Target: a band gap of 1.6 eV, within 0.1 eV, among 11 crystals that contain selenium. Each candidate is calculated in turn with HLE16 in VASP. All geometries come from an earlier relaxation with PBEsol. Known values of mean atomic mass for all candidates are given in the following table.

<table>
<tr><th>candidate</th><th>mean atomic mass (u)</th></tr>
<tr><td>Li2HgSiTeSe3 (Cm)</td><td>75.9</td></tr>
<tr><td>Li2HgSiTeSe3 (Cc)</td><td>75.9</td></tr>
<tr><td>Ge4Te3Se (Pm)</td><td>94.0</td></tr>
<tr><td>Ge4SeS3 (Pm)</td><td>58.2</td></tr>
<tr><td>Ge4TeSeS2 (Pm)</td><td>70.2</td></tr>
<tr><td>Ag2SeC2SN2 (Pm)</td><td>47.4</td></tr>
<tr><td>Au2SeC2SN2 (Pm)</td><td>69.6</td></tr>
<tr><td>Ge8TeSe2S5 (Cm)</td><td>64.2</td></tr>
<tr><td>Cu2SeC2SN2 (Pm)</td><td>36.3</td></tr>
<tr><td>Ge4Te2SeS (Cm)</td><td>82.1</td></tr>
<tr><td>Li2SeC2SN2 (Pm)</td><td>22.1</td></tr>
</table>

Within crystals that contain selenium, the mean atomic mass and the band gap have tended to move in opposite directions: those with a higher mean atomic mass mostly have a smaller band gap. This informs the choice.

A first calculation for Ge4Te3Se returns 0.6 eV. With the result too low, the search moves to Ge4Te2SeS, whose mean atomic mass is 82.1 u, a lower value. It yields 0.6 eV. Too low. Moving to a lower mean atomic mass, the next candidate is Au2SeC2SN2 (69.6 u), which gives 2.5 eV. With the result too high, the search moves to Li2HgSiTeSe3 (Cm), whose mean atomic mass is 75.9 u, a higher value. It yields 1.5 eV. This is the crystal the search was looking for, so it ends here.